At what biaxial strain in the (001) plane does the in-plane stress of Ba2TiSnO6 (P4/mmm) come to 2.618 GPa, within 0.500 GPa? To answer this, we carried out PET-OMAD-S calculations with UPET 0.3.1. Runs could be performed only at -1.6, -0.8, +0.8 and +1.6 %.

A first run at -0.8 % gives -2.648 GPa. At this point the value is too low. It is known that more stretching needs more tensile stress. Following this, we chose +1.6 %, which gives 4.692 GPa. Fitting a straight line to the last two points gives an estimate of about +0.92 %. The next run is at the nearest available setting, +0.8 %, and gives 2.434 GPa. This is within the tolerance of the target, and the search ends here.

All of the runs described in this section are summarized below, in the sequence in which they were performed.

| strain (%) | in-plane stress (GPa) |
|---|---|
| -0.8 | -2.648 |
| 1.6 | 4.692 |
| 0.8 | 2.434 |